At which pressure does the lattice parameter a of Al2InP3 (P3m1) come to 3.93 Å, within 0.01 Å? This is answered with PBE in VASP. The available runs are limited to 0, 2, 4, 6 and 8 GPa.

The search starts at 0 GPa. This gives 4.00 Å. So far the value is too high. It is known that pressure usually shortens the lattice parameters. The search therefore moves to 4 GPa, which gives 3.93 Å. The result is close enough to the target. The search took two runs.